## Finding the biaxial strain in the (0001) plane that gives Ca3WO6 (R-3) a target volume per atom

For Ca3WO6 (R-3), find the biaxial strain in the (0001) plane that gives a volume per atom of 14.32 Å³, to within 0.02 Å³. You compute each setting with CHGNet 0.3.0 in the chgnet package. For this task, you pick your runs from -2, -1, 0, +1 and +2 % and from nothing else.

You start at 0 % and obtain 14.43 Å³. So far the result is too high. We know that stretching a crystal usually gives it more volume. This tells us which side to search, and the next run uses -2 %, which gives 14.19 Å³.

The last two runs, joined by a straight line, suggest about -0.9 %. The closest available choice is -1 %, and it yields 14.31 Å³. This lies within the tolerance, so the search stops.

Here are all the runs so far, listed in the order in which they were done.

```
strain (%),volume per atom (Å³)
0,14.43
-2,14.19
-1,14.31
```